We searched for the pressure that brought the minimum direct gap of AlAgTe2 (I-42d) to 1.10 eV, to within 0.02 eV, using PBEsol calculations in VASP. Only a fixed set of settings was available for the simulations: 0, 1.5, 3 and 4.5 GPa.

At 3 GPa, the starting point, the result was 1.32 eV.

The value was above the target, but one run gave no direction, so the next was made at 0 GPa, giving 1.10 eV.

That was close enough to 1.10 eV, and the search ended after two runs.